# Determination of the share of Ir replaced by Pt at which NiIr4 (R-3m) attains a given net spin moment per atom

For NiIr4 (R-3m), the net spin moment per atom depends on the share of Ir replaced by Pt. The aim is to find the setting that gives 0.124 μB within a tolerance of 0.030 μB, and SOGGA calculations in VASP are used for this. The calculations were performed on structures previously relaxed with PBEsol. Only a limited set of settings is available for the calculations, namely 0, 37.5, 50, 87.5 and 100 %.

A first run is made at 87.5 %, and a value of 0.217 μB is obtained. As the result lies too high and one run gives no direction, a second calculation is carried out at 37.5 %. It yields 0.052 μB.

Drawing a straight line through the two most recent results places the target at about 59 %. The calculation is carried out at 50 %, the setting closest to this, giving 0.058 μB. The search is ended without success. Although 0.124 μB is bracketed by the results for 50 % and 87.5 %, both lie outside the tolerance. The best available setting is 50 %, with 0.058 μB, while interpolation suggests that the target would be reached at about 66 %.

In the table that follows, the runs are reproduced in the sequence in which they were carried out.

| share replaced (%) | net moment per atom (μB) |
|---|---|
| 87.5 | 0.217 |
| 37.5 | 0.052 |
| 50 | 0.058 |